We look for a crystal among 12 crystals that contain hafnium whose minimum direct gap is 2.07 eV, to within 0.10 eV. Candidates are calculated one by one with PBE in GPAW.

The table below lists the formation energy of each candidate, taken from earlier calculations.

```
candidate            formation energy (eV/atom)
Zr3HfSe8 (Amm2)                          -1.075
Hf2SiSnO8 (I-4m2)                        -2.679
Sr3HfSn2O9 (P4/mmm)                      -2.547
HfTi3C4 (P-43m)                          -0.228
Zr3HfO8 (Amm2)                           -3.417
BaSrHf2O6 (Fm-3m)                        -3.298
Zr2HfTiO8 (I-4)                          -3.312
HfCoO3 (R3c)                             -2.260
HfAl2SnO6 (P4/mmm)                       -2.385
Zr3HfS8 (Amm2)                           -1.349
Zr3Hf2O10 (C2/m)                         -3.385
Zr2HfTiO8 (Cmmm)                         -3.295
```

Among crystals that contain hafnium, a higher formation energy has mostly gone with a smaller minimum direct gap in earlier results. We use this to pick the next candidate. For the first candidate, BaSrHf2O6, the minimum direct gap comes out as 3.63 eV. The result lies above the target, so the search moves to a higher formation energy. HfCoO3, at -2.260 eV/atom, gives 0.44 eV. A linear estimate from the last two results points to a formation energy of about -2.790 eV/atom. The closest candidate left is Hf2SiSnO8, at -2.679 eV/atom. It gives 3.38 eV. A straight line through the last two results puts the target at a formation energy of about -2.492 eV/atom. Of the remaining candidates, Sr3HfSn2O9 comes nearest (-2.547 eV/atom), and it gives 2.06 eV. This crystal meets the target of 2.07 eV, and the search stops after four runs.